Al4As3N (Amm2): reaching a set volume per atom by adjusting pressure

For Al4As3N (Amm2), I want to know at which pressure the volume per atom equals 17.56 Å³ to within 0.08 Å³. I run VASP with PBEsol at a series of settings to find out. I can only run calculations at the following settings: 0, 2, 4, 6 and 8 GPa.

At 2 GPa I get 18.69 Å³.
The value so far was too high. Since pressure lowers the volume per atom, I moved to 4 GPa, on the side this points to, and obtained 18.29 Å³.
Fitting a line to the last two runs puts the target at about 7.6 GPa, so I went to 8 GPa as the nearest setting. It gives 17.61 Å³.
This result lies within the tolerance, and I ended the search at this point.